The question is which of 12 crystals that contain aluminium has a bulk modulus of 50.11 GPa, within 5.00 GPa. I calculate the bulk modulus with PET-OMAD-S in UPET, one candidate at a time.

The table below lists the formation energy of each candidate from earlier calculations.

| candidate | formation energy (eV/atom) |
|---|---|
| AlGa5N6 (Cm) | −0.7559 |
| YAlGaN3 (C2/m) | −1.0027 |
| Al3Ga5Sb3As5 (P3m1) | −0.2336 |
| Al4AsP3 (Pm) | −0.2586 |
| Al4InSb5 (R3m) | −0.1006 |
| ScAl2B5As8 (Cm) | 0.0486 |
| YScAlGaN4 (P2/m) | −1.1554 |
| AlGa2InAs4 (P-42m) | −0.2967 |
| AlMoB (Cmcm) | −0.4826 |
| Al3Ga3As2N4 (Cm) | −0.6595 |
| AlB2SbP2 (P3m1) | −0.0073 |
| Al3GaIn2N6 (Cm) | −0.8138 |

For crystals that contain aluminium, earlier results show the bulk modulus mostly falling as the formation energy rises. I use this to pick the next candidate.

1. Al3Ga5Sb3As5 goes first, at 57.79 GPa.
2. Since the result lies above the target, I pick Al4InSb5, whose formation energy is higher at −0.1006 eV/atom. It gives 49.43 GPa.

This lies within the tolerance, so the search ends with this crystal after two runs.